**Screening crystals that contain silver by minimum direct gap**

Task: among 13 crystals that contain silver, find one with a minimum direct gap of 3.56 eV to within 0.10 eV. Candidates are calculated one after another with HSE06@PBE in GPAW 26.7.0. Structures come from an earlier relaxation with PBEsol. Here is the mean atomic mass for every candidate, known before the search:

| candidate | structure | mean atomic mass (u) |
|---|---|---|
| Cs2TaAgS4 | Fddd | 85.36 |
| TlAgGeF6 | F-43m | 55.43 |
| AgHF2 | R-3m | 36.72 |
| NaAgF2 | R-3m | 42.21 |
| Li2Ag2I2O | I4/mmm | 71.35 |
| AlCd2AgS4 | Pmn2_1 | 60.99 |
| AlAgPt3O8 | R3m | 65.24 |
| Ag2GeO2 | C2/c | 64.07 |
| Cs2LuAgI6 | Fm-3m | 131.01 |
| KAg2I3 | Cmcm | 105.92 |
| Li5AgCl6 | P-3m1 | 29.61 |
| NaAg2IBr2 | P3m1 | 87.57 |
| AlGaAg2As2I2 | C2 | 89.51 |

Among crystals that contain silver, a higher mean atomic mass mostly goes with a smaller minimum direct gap in earlier results. We use that to guide the choice.

1. We started with NaAg2IBr2. Its minimum direct gap comes out at 2.50 eV.
2. Below target. Next is AlCd2AgS4, with a lower mean atomic mass (60.99 u). Result: 2.58 eV.
3. Too low, so we chose AgHF2, with a lower mean atomic mass of 36.72 u. It gives 3.53 eV.

This is the crystal we were looking for, found after three runs.